Among 15 crystals that contain tellurium, one with a maximum zone-centre phonon frequency without LO shift of 149.35 cm⁻¹, within 10.00 cm⁻¹, is sought. The maximum zone-centre phonon frequency without LO shift is obtained with LDA in Quantum ESPRESSO 7.5, one candidate per run. Each candidate's mean atomic mass is known beforehand and is given in the table below.

```
candidate     structure  mean atomic mass (u)
ZnCd2HgTe4        P-4m2                125.15
BeTe        zinc blende                 68.31
BaLiTeF          P4/nmm                 72.72
MgCd2Te2Se         P3m1                 97.22
LaTe          rock salt                133.25
BaAuTeF          P4/nmm                120.22
Be2TeSe           I-42d                 56.15
TlTe             I4/mcm                165.99
ZnCdTe2             R3m                108.25
BeCd2Te2Se         P3m1                 94.67
MgTe        zinc blende                 75.95
RuTe2              Pnnm                118.76
In2CdTe4            I-4                121.78
Sn3TeSe2          P-3m1                106.95
ZnHg2Te3          I-4m2                141.56
```

The candidates are crystals that contain tellurium. For such crystals that contain tellurium, earlier results link a higher mean atomic mass with a lower maximum zone-centre phonon frequency without LO shift in most cases. The choice relies on this link. Starting with In2CdTe4, the result is 179.08 cm⁻¹. The result is too high, so the next candidate has a higher mean atomic mass: ZnCd2HgTe4, at 125.15 u. It gives 180.93 cm⁻¹. Against the trend, ZnCd2HgTe4 moves the result away from the target. The search continues, with mean atomic mass treated as a guide rather than a rule. To bring the value down, LaTe is calculated next, with a higher mean atomic mass of 133.25 u. It yields 161.24 cm⁻¹. On a linear estimate, the target corresponds to a mean atomic mass of about 138.14 u. Among the candidates not yet tried, ZnHg2Te3 is closest with 141.56 u. Its result is 178.64 cm⁻¹. The rule of thumb fails for ZnHg2Te3, whose result lies further from the target. The mean atomic mass is thus not decisive on its own, and further candidates are calculated. Since the value is above the target, a crystal with a higher mean atomic mass is chosen next. This is TlTe (165.99 u), which gives 144.94 cm⁻¹. The result matches the target of 149.35 cm⁻¹ within the tolerance, so this crystal is the one sought.